Target: a lattice parameter a of 3.274 Å for MgZnO2 (P3m1), within 0.002 Å. Setting: pressure. Method: PBE in SIESTA. Runs can be done only at 0, 2.5, 5 and 10 GPa, and at no other settings.

Run one is at 0 GPa and comes out at 3.312 Å.

The current value is too high. It is known that pressure usually shortens the lattice parameters, so 5 GPa is the sensible next setting. It gives 3.284 Å.

The result moved toward the target without reaching it, so 10 GPa comes next. It gives 3.275 Å.

This is close enough to 3.274 Å, and the search ends.